The question is which of 11 films that contain molybdenum has a surface energy of 1.38 J/m², within 0.05 J/m². The surface energy is calculated with PET-OMAD-S in UPET, one candidate at a time. Earlier calculations already give the mean nearest-neighbour distance of every candidate. They are listed below.

```
candidate       crystal structure    film  mean nearest-neighbour distance (Å)
TiMoN2(11-20)               P-6m2   8.5 Å                               2.0594
Cr2MoSi6(001)                C222  12.9 Å                               2.4341
MoO2(001)                P4_2/mnm   4.0 Å                               1.9312
Nb2WMo(010)                  Cmm2   4.6 Å                               2.6194
IrMo(11-20)               WC type   8.2 Å                               2.5912
TiMoSi2(010)               P2_1/m   9.9 Å                               2.4508
Ta2W2Mo3(110)                C2/m   4.4 Å                               2.5099
WMoSi4(100)                  C2/m  15.7 Å                               2.5611
TiCoMo(010)                  Ima2  11.7 Å                               2.4346
TaMoN2(11-20)                P3m1   4.6 Å                               1.9835
ZrMo2N3(10-10)             P6_322   4.3 Å                               2.0570
```

For films that contain molybdenum, earlier results show a higher surface energy mostly in those with a larger mean nearest-neighbour distance. The search follows this. First candidate: Cr2MoSi6(001), giving 1.93 J/m². That is too high, so the next candidate has a smaller mean nearest-neighbour distance: TiMoN2(11-20), at 2.0594 Å. It gives 2.78 J/m². Against the rule of thumb, TiMoN2(11-20) moved the value away from the target. The mean nearest-neighbour distance evidently does not decide alone. I continued from there. Since the value is too high, the next choice is TaMoN2(11-20), whose mean nearest-neighbour distance is smaller at 1.9835 Å. The result is 1.38 J/m². That meets the target of 1.38 J/m², and the search stops after three runs.